**Screening crystals of two elements for a target Debye temperature**

Goal: find one of 11 crystals of two elements with a Debye temperature of 548.00 K, within 20.00 K. Candidates are calculated one by one with PBE in VASP.

The following table gives the known mean nearest-neighbour distance of the candidates. All values are from earlier calculations.

| candidate | mean nearest-neighbour distance (Å) |
|---|---|
| PdS (wurtzite) | 2.35 |
| NiB (CsCl type) | 2.18 |
| CuIr (P4/nmm) | 2.60 |
| LiF (rock salt) | 2.03 |
| SiGe (wurtzite) | 2.42 |
| CoCl2 (I-42d) | 2.26 |
| ScSb (rock salt) | 2.95 |
| NiH (rock salt) | 1.86 |
| BP (R-3m) | 1.87 |
| Al3Ni (Cu3Au type) | 2.72 |
| Pd3Rh (Cu3Au type) | 2.77 |

The choice follows a trend seen in earlier results for crystals of two elements. When the mean nearest-neighbour distance is larger, the Debye temperature is mostly lower.

We start with SiGe. It gives 448.91 K. Below the target, so we move to a smaller mean nearest-neighbour distance. CoCl2 has 2.26 Å and gives 147.69 K. The result for CoCl2 moved away from the target, against the rule of thumb. So mean nearest-neighbour distance is not all that counts. The search goes on. To bring the value up, a crystal with a smaller mean nearest-neighbour distance is chosen: NiH, at 1.86 Å. It gives 538.02 K. This crystal is the match. The search took three runs.